Target shortest interatomic distance for CdSe (zinc blende): search over isotropic strain

The isotropic strain is sought at which CdSe (zinc blende) has a shortest interatomic distance of 2.576 Å, to within 0.009 Å. The shortest interatomic distance is calculated with PBEsol using the unnamed code. Calculations are available only at the following settings: -1.98, -0.3, 0, +1.21, +4.09 and +4.66 %.

The first run, at 0 %, gives 2.634 Å.

It is known that stretching the lattice lengthens the bonds. As the value was too high, the search moved to -1.98 %, and the result was 2.581 Å. This is within the tolerance, and the search was stopped after two runs.